Searching crystals of space group I4/mmm for a chosen Young's modulus

This search goes through 11 crystals of space group I4/mmm to find one with a Young's modulus of 60.0 GPa, within 10.0 GPa. The Young's modulus is calculated with PET-MAD-S 1.6 in UPET, one candidate at a time. Earlier calculations give the mean nearest-neighbour distance of each candidate, listed in the table below.

| candidate | mean nearest-neighbour distance (Å) |
|---|---|
| Li4AgCl5 | 2.5316 |
| Li4AgI5 | 2.9827 |
| Nb2V3C5 | 2.1033 |
| HfTiV2Zn12 | 2.6827 |
| RbI3 | 3.4145 |
| Ba3PtO4 | 2.3100 |
| Cd2PbF6 | 2.3764 |
| Cu3Br4F2 | 2.1569 |
| Li4AgBr5 | 2.7165 |
| Ba3Hf2Te7 | 3.0081 |
| Ta3NbC4 | 2.2228 |

Earlier results for crystals of space group I4/mmm show that those with a larger mean nearest-neighbour distance mostly have a lower Young's modulus. We can use this to guide the choice.

We begin with Nb2V3C5. Its calculated Young's modulus is 374.4 GPa. Because the result is too high, we choose Li4AgI5, whose mean nearest-neighbour distance of 2.9827 Å is larger. Its result is 37.8 GPa. That falls short, so the next candidate is Li4AgBr5, with a smaller mean nearest-neighbour distance of 2.7165 Å. Its result is 41.4 GPa. Because the result is too low, we choose HfTiV2Zn12, whose mean nearest-neighbour distance of 2.6827 Å is smaller. Its result is 148.5 GPa. After four runs, it is time to take stock. The rule behind the search, together with the results we have, places the wanted mean nearest-neighbour distance between 2.6827 Å and 2.7165 Å. No candidate that is still untried lies in that range. Of everything computed, Li4AgBr5 came nearest, at 41.4 GPa.